MgF2 (rutile): adjusting biaxial strain in the (001) plane to reach a target band gap

This search concerns MgF2 (rutile): which biaxial strain in the (001) plane gives a band gap of 9.021 eV, within 0.010 eV? Each run is an HSE06@PBE calculation in GPAW. The geometries were taken from an earlier relaxation with PBE. Only the settings -1.6, -0.8, 0, +0.8 and +1.6 % are available, so the search is limited to these values.

Run one is at 0 %. It gives 9.105 eV.

Too high so far. To learn which way to move, we add a run at -1.6 %, which gives 9.216 eV.

The last step made things worse, so the next setting, +0.8 %, lies on the other side. It gives 9.049 eV.

We keep going in the same direction, to +1.6 %, since the last step did not go far enough. The result is 8.998 eV.

The target of 9.021 eV lies between the results for +0.8 % and +1.6 %, which are neighbouring settings, but neither result is within the tolerance. The closest is +1.6 %, with 8.998 eV. A straight line between the two results reaches the target at about +1.24 %.